## TiCoSi (P-62m): biaxial strain in the (11-20) plane required for a given volume per atom

At which biaxial strain in the (11-20) plane does the volume per atom of TiCoSi (P-62m) come to 12.66 Å³, within 0.03 Å³? This is determined by calculations with PBE in VASP 6.6.1. Calculations are restricted to the settings -3.6, -2.4, -1.2 and 0 %.

At 0 %, the first calculation yields 12.96 Å³. Status: the value is too high. It is known that stretching a crystal usually gives it more volume. Setting -1.2 % lies on the side this indicates, and its result is 12.77 Å³. Fitting a straight line to the last two results puts the target near -1.9 %. A run at -2.4 %, the nearest available setting, yields 12.60 Å³. Between -2.4 % and -1.2 % there is no further setting to try, and the target of 12.66 Å³ sits between their results without either being close enough. The nearest value is 12.60 Å³, from -2.4 %. Interpolation between the two points puts the target at about -2.0 %.